Among 15 crystals of two elements, one is sought whose maximum atomic spin moment equals 2.91 μB to within 0.10 μB. Candidates are calculated one by one with PBE in CP2K.

For each candidate, the density of states near the Fermi level is already available from previous calculations.

| candidate | structure | DOS within 0.2 eV of the Fermi level (states/eV per atom) |
|---|---|---|
| Mn3Ni | Cu3Au type | 1.109 |
| FeCo | Imma | 0.625 |
| CoPt | CsCl type | 1.518 |
| Co3Pd | Cu3Au type | 1.097 |
| FeGe | C2/m | 0.663 |
| Mg7Mn | Fm-3m | 0.586 |
| Ni3Pd | Fm-3m | 1.483 |
| Ni2H | R-3m | 1.177 |
| NiPd | CsCl type | 1.333 |
| FeCo | WC type | 1.391 |
| Fe3Co5 | Pmm2 | 0.816 |
| FeAg | P4/mmm | 0.849 |
| Mn4P | Pm-3m | 0.649 |
| Cr3Te4 | C2/m | 0.309 |
| CoCu | C2/m | 0.943 |

In earlier results for crystals of two elements, the density of states near the Fermi level and the maximum atomic spin moment mostly move in opposite directions: a higher density of states near the Fermi level comes with a smaller maximum atomic spin moment. The search uses this. Starting with FeCo (WC type), the result is 2.55 μB. Since the value is too low, the search moves to a lower density of states near the Fermi level. NiPd, with 1.333 states/eV per atom, gives 0.83 μB. The result for NiPd moved away from the target, against the rule of thumb. The density of states near the Fermi level is evidently not all that counts. The search continues. To raise the value, a candidate with a lower density of states near the Fermi level is taken: Fe3Co5, at 0.816 states/eV per atom. The result is 2.87 μB. The target was 2.91 μB. This crystal meets it within the tolerance, so the search stops here.